Screening crystals of space group R3m that contain nitrogen for a set value of density

Which of 9 crystals of space group R3m that contain nitrogen has a density of 5.843 g/cm³, within 0.080 g/cm³? The density is calculated with optB88-vdW in SIESTA, one candidate at a time.

The mean atomic mass of each candidate is already known and is listed below.

| candidate | mean atomic mass (u) |
|---|---|
| InBN2 | 38.41 |
| AlIn4N5 | 55.63 |
| LiInNCl | 42.80 |
| InCuNCl | 56.96 |
| InAgNCl | 68.04 |
| GaInN2 | 53.14 |
| InAuNCl | 90.31 |
| BaHfN2 | 85.96 |
| GaBN2 | 27.14 |

For crystals of space group R3m that contain nitrogen, earlier results indicate that the density is mostly higher where the mean atomic mass is higher. This serves as a guide.

1. LiInNCl is calculated first and gives a density of 4.373 g/cm³.
2. A value below the target calls for a higher mean atomic mass. The choice is InCuNCl, whose mean atomic mass is 56.96 u, and its result is 5.833 g/cm³.

This crystal is the one sought, and the search ends.